Among 9 crystals of three elements, we searched for one with a band gap of 7.21 eV, within 0.20 eV, calculating one candidate at a time with the unnamed plane-wave code at the BLYP level.

For each candidate, the table below gives the mean nearest-neighbour distance obtained in earlier calculations.

\begin{tabular}{lrr}
\hline
candidate & structure & mean nearest-neighbour distance (Å) \\
\hline
Zn3CdO4 & Pm & 2.038 \\
In3As2P & Imm2 & 2.670 \\
MgSiO3 & R-3 & 1.837 \\
Hf3SnO8 & P-43m & 2.093 \\
BPO4 & I-4 & 1.490 \\
BaZrN2 & P4/nmm & 2.274 \\
AlPO4 & I-4 & 1.578 \\
KTaO3 & cubic perovskite & 2.196 \\
GaPO4 & I-4 & 1.602 \\
\hline
\end{tabular}

Since earlier results for crystals of three elements show that a larger mean nearest-neighbour distance mostly goes with a smaller band gap, the candidates are chosen with this in mind.

The search starts with Hf3SnO8, which yields a band gap of 3.68 eV. The value lies below the target, and the next candidate, AlPO4, has a smaller mean nearest-neighbour distance of 1.578 Å. It yields 5.56 eV. Being too low, this led us to a candidate with a smaller mean nearest-neighbour distance, namely BPO4 (1.490 Å), for which the calculation gives 7.19 eV. Since this lies within the tolerance, this crystal is the one that was looked for, and three runs were needed in all.